Which of 12 crystals that contain indium attains a band gap of 1.13 eV, within a tolerance of 0.10 eV? Candidates are calculated in turn, at the r2SCAN level in VASP 6.6.1. All structures had been relaxed beforehand at the PBEsol level. The table below gives the mean atomic mass of each candidate, which is known in advance.

| candidate | mean atomic mass (u) |
|---|---|
| In4AsP3 (Cm) | 78.4 |
| ScAlInN3 (Imm2) | 38.1 |
| AlIn2BN4 (P3m1) | 40.4 |
| Zr3In2Pb3N2 (P-4m2) | 115.3 |
| InAg3 (I4/mmm) | 109.6 |
| AlIn6As2N5 (R3m) | 66.8 |
| GaIn2N3 (Cm) | 56.9 |
| ScAl2InN4 (Cm) | 33.7 |
| Al3In2Sb3As2 (Cm) | 82.6 |
| Sc2GaInO6 (P-3m1) | 37.0 |
| InAg3 (Cmmm) | 109.6 |
| VInGe2 (R3m) | 77.8 |

In earlier results for crystals that contain indium, the mean atomic masses and band gaps have mostly moved in opposite directions, a higher mean atomic mass usually meaning a smaller band gap. The selection follows this pattern. The first candidate is InAg3 (Cmmm), whose band gap comes out at 0.00 eV. As the result falls short of the target, the next candidate should have a lower mean atomic mass. VInGe2, with 77.8 u, yields 0.00 eV. To raise the result, a candidate with a lower mean atomic mass is needed, and AlIn2BN4 (40.4 u) is calculated next, giving 0.87 eV. Being too low, the result points towards a lower mean atomic mass. The choice falls on ScAl2InN4 (33.7 u), which gives 2.56 eV. A straight line through the last two results puts the target at a mean atomic mass of about 39.4 u. Of the remaining candidates, ScAlInN3 comes nearest (38.1 u), and it gives 2.42 eV. No crystal meeting the target of 1.13 eV was found. On the basis of the results and of the rule by which candidates were chosen, its mean atomic mass ought to lie between 38.1 u and 40.4 u. None of the untried candidates falls there, and the closest result, that of AlIn2BN4, was 0.87 eV.